Using PBEsol in VASP, we look for the pressure that brings the band gap of ZnO (P4_2/mnm) to 0.706 eV, with a tolerance of 0.004 eV. The available settings are limited to 0, 1.5, 3, 4.5 and 6 GPa.

We start at 3 GPa and get 0.725 eV. That is too high, and a single run doesn't tell us which way to go, so a second run is made at 4.5 GPa. It gives 0.747 eV. From a straight line through the previous two runs, the estimate is about 1.7 GPa. The next run is at 1.5 GPa, as near to it as we can get, giving 0.706 eV. This lies within the tolerance around the target of 0.706 eV, and the search stops after three runs.